## Finding the biaxial strain in the (11-20) plane that gives GaAlN2 (R-3m) a chosen longitudinal speed of sound

We look for the biaxial strain in the (11-20) plane that brings the longitudinal speed of sound of GaAlN2 (R-3m) to 8.87 km/s within 0.03 km/s, using PBEsol in Quantum ESPRESSO. Only -1, 0, +1 and +2 % are available as settings for the runs.

A first run at 0 % returns 9.12 km/s. This exceeds the target, and one point cannot tell the direction. A second run at −1 % gives 9.34 km/s. The last two runs, joined by a straight line, reach the target near +1.1 %. The run at +1 %, the nearest setting, returns 8.89 km/s. With this run the target 8.87 km/s is met within the tolerance. The search is complete after three runs.